# Dependence of the mean nearest-neighbour distance of SiC (R-3m) on the strain along [11-20] under uniaxial stress

A search was made for the strain along [11-20] under uniaxial stress at which the mean nearest-neighbour distance of SiC (R-3m) equals 1.7577 Å to within 0.0005 Å, using AM05 as implemented in SIESTA 5.4.2. Calculations are available only at -1.6, -0.8, 0, +0.8 and +1.6 %, so the search is confined to these settings.

The search begins at +1.6 %, where the value is 1.7600 Å. It is known that stretching a crystal usually moves its atoms apart. As the result so far was too high, the search continued with +0.8 %, yielding 1.7590 Å. A straight line through the last two results reaches the target at about -0.24 %. The nearest available setting is 0 %, which gives 1.7577 Å. That result falls within the tolerance, which brought the search to an end.